## Search of crystals that contain aluminium by mean nearest-neighbour distance

We look for a crystal with a mean nearest-neighbour distance of 2.3121 Å, allowing 0.0300 Å. There are 9 candidates, all crystals that contain aluminium. The calculations use PBE in CP2K 2026.2, one candidate at a time. The candidates and their known mean atomic mass are listed here.

```
candidate      structure  mean atomic mass (u)
Ta4Al11Ni           C222                 67.46
Al3BN4              P3m1                 18.47
AlGa3Bi2As2           Cm                100.49
Al2InN3           P6_3mc                 35.13
Al2CuPt             P2/m                 78.15
AlGa7Sb2As6           R3                 75.51
Al3In3Sb3As2P         Cm                 80.96
LaAlSi            I4_1md                 64.66
Nb3AlC2         P6_3/mmc                 54.95
```

Earlier results for crystals that contain aluminium help here. In these, the mean nearest-neighbour distance is mostly larger when the mean atomic mass is higher. We begin with LaAlSi and get 2.7248 Å. That is too high. So a crystal with a lower mean atomic mass is next: Al3BN4, with 18.47 u. It gives 1.7696 Å. A straight line through the last two results puts the target at a mean atomic mass of about 44.70 u. Of those left, Al2InN3 comes nearest, with 35.13 u. It gives 1.9380 Å. That is too low. So a crystal with a higher mean atomic mass is next: Nb3AlC2, with 54.95 u. It gives 2.3150 Å. This crystal matches the target. The search ends.